This exercise finds the strain along [100] under uniaxial stress giving Nb2W5 (C2/m) a volume per atom of 16.16 Å³, within 0.01 Å³. All runs are PBEsol calculations in GPAW. Only the settings -1, 0, +1 and +2 % are available for runs.

A first run at 0 % returns 16.10 Å³.

It is known that stretching a crystal usually gives it more volume. The value so far is too low, so the next run uses +1 %, with a result of 16.16 Å³.

The run at +1 % gives 16.16 Å³ and meets the target. In total the search needed two runs.